Which of the crystals that contain hafnium has the elastic constant C33 we want

Here is how I searched the 10 crystals that contain hafnium for one with an elastic constant C33 of 470.61 GPa, to within 10.00 GPa. Each elastic constant C33 was calculated separately with PET-OMAD-S in UPET. The following table gives the formation energy of all the candidates, as found in earlier calculations.

```
candidate	structure	formation energy (eV/atom)
ZrHf2Nb2N5	R3m	-1.6380
Zr5HfCN5	P3m1	-1.8275
Hf2Rh	I4/mcm	-0.5744
Zr2HfC3	I4/mmm	-0.9574
Hf3CN2	P6_322	-1.5570
HfPdGe	P4/nmm	-0.3771
HfTi7S8	P-6m2	-1.6500
HfTi2TaN4	P3m1	-1.7403
ZrHf	R-3m	0.0455
HfTa5C6	P-3m1	-0.7646
```

In earlier results for crystals that contain hafnium, the ones with a higher formation energy mostly have a lower elastic constant C33, so I picked candidates with that in mind. I started with HfPdGe, whose elastic constant C33 came out at 273.45 GPa. Being too low, the result pointed to a crystal with a lower formation energy. That was Hf3CN2, at −1.5570 eV/atom, with a result of 477.28 GPa. That matches 470.61 GPa, so this crystal is the one the search was after.